To find the pressure that brings the density of CsSrBr3 (P1) to 3.689 g/cm³ (within 0.030 g/cm³), I ran a series of PBE calculations in VASP 6.6.1. My runs are limited to 0, 1, 2 and 4 GPa, with nothing in between.

My first run was at 2 GPa, which gives 3.841 g/cm³. At this point the value is too high. Since pressure raises the density, I moved to 1 GPa, which gave 3.680 g/cm³. That is within the tolerance, so I stopped there. Between the runs, an interpolation puts exactly 3.689 g/cm³ at about 1.06 GPa.